A target Young's modulus among crystals of space group P3m1

The question: which of 16 crystals of space group P3m1 has a Young's modulus of 89.00 GPa, within 4.00 GPa? The Young's modulus is calculated with rVV10 in the unnamed plane-wave code, one candidate at a time.

The following table lists the mean nearest-neighbour distance of the candidates. All values come from earlier calculations.

| candidate | mean nearest-neighbour distance (Å) |
|---|---|
| Mo4Te7Se | 2.74 |
| GePbSe3 | 2.80 |
| ScGe2SbTe5 | 2.96 |
| PtSeO | 2.33 |
| TaMoTe2S2 | 2.59 |
| Bi5AsTe3Se3 | 3.04 |
| Zr4Te7Se | 2.92 |
| Mo4TeS7 | 2.47 |
| PtSO | 2.25 |
| Sc2GeSb2Te7 | 2.97 |
| PbI2 | 3.28 |
| Pt4Se3SO4 | 2.29 |
| InGe2BiS5 | 2.65 |
| Bi5PTe3Se3 | 3.02 |
| W3MoSe2S6 | 2.46 |
| W2MoO6 | 2.06 |

We know something from earlier results. In crystals of space group P3m1, the Young's modulus is mostly lower when the mean nearest-neighbour distance is larger. The search uses this.

We start with Bi5AsTe3Se3. The result is 54.79 GPa.

The last result is too low. So the next candidate has a smaller mean nearest-neighbour distance: InGe2BiS5, at 2.65 Å. It gives 41.02 GPa.

The rule of thumb does not hold for InGe2BiS5. Its result moved away from the target. Clearly, the mean nearest-neighbour distance is not the only factor. We are below the target. We pick a crystal with a smaller mean nearest-neighbour distance. That is PtSO, with 2.25 Å, and it gives 119.10 GPa.

The linear estimate from the last two results is a mean nearest-neighbour distance of about 2.40 Å. Among the remaining candidates, W3MoSe2S6 is nearest, with 2.46 Å. The result is 90.98 GPa.

The target was 89.00 GPa. This crystal meets it, so the search stops here.